Target: a maximum atomic spin moment of 3.357 μB (tolerance 0.007 μB) for AlFe2BiO6 (R3), adjusted through the biaxial strain in the (0001) plane. Method: PBE, the unnamed code. The computed settings are restricted to -4.5, -3, -1.5 and 0 %.

The first run, at 0 %, gives 3.490 μB. A value that is too high at the very end of the range leaves only the settings on one side to be tried, and the search accordingly moved to −3 %, where the result was 3.413 μB.

Drawing a straight line through the last two points places the target at about −5.2 %. The run at −4.5 %, the nearest available setting, gives 3.352 μB. The result agrees with the target of 3.357 μB within the tolerance, so no further runs were made.